We sought the pressure at which the minimum direct gap of In2SeS (R3m) reaches 0.808 eV within 0.020 eV, using PBE+D3(BJ) calculations in GPAW. Calculations are available only at the following settings: 0, 2, 4 and 6 GPa.

An initial calculation at 2 GPa yields 0.550 eV. The result is too low. Because one run does not reveal the trend, a further calculation at 0 GPa was carried out, giving 0.497 eV. The previous change moved the value away from the target. A run on the opposite side, at 6 GPa, yields 0.815 eV. This lies within the tolerance of the target value, and the search therefore stops here. Interpolation between the calculated points places the exact value of 0.808 eV near 5.89 GPa.

The following table gathers the runs described above, arranged in the order in which they were made.

| pressure (GPa) | minimum direct gap (eV) |
|---|---|
| 2 | 0.550 |
| 0 | 0.497 |
| 6 | 0.815 |